Among 10 crystals that contain germanium, the search looks for a minimum direct gap of 0.913 eV, allowing 0.020 eV. Each candidate is calculated separately with LDA (VWN) in FLEUR. The crystal structures were relaxed beforehand with rev-vdW-DF2.

The candidates and their known mean atomic masses:

| candidate | structure | mean atomic mass (u) |
|---|---|---|
| GeSe | R3m | 76 |
| Ge2Bi2Te5 | R3m | 133 |
| Ge4TeSe2S | Pm | 76 |
| Zn2GeSe3 | P3m1 | 73 |
| Lu2Ge2Te5 | P-3m1 | 126 |
| GeSnBi2Te5 | R3m | 139 |
| Ge4Se3S | Pm | 70 |
| Sc2Ge2Se5 | P-3m1 | 70 |
| Ge3SnSe4 | Pm | 82 |
| GeSb2Te2S2 | R3m | 91 |

The search is guided by earlier results for crystals that contain germanium, in which a higher mean atomic mass mostly came with a smaller minimum direct gap.

First, GeSe is calculated. Result: 0.431 eV.

Since the value is below the target, the search moves to a lower mean atomic mass. Ge4Se3S, at 70 u, yields 0.921 eV.

This crystal is the one sought, and the search stops after two runs.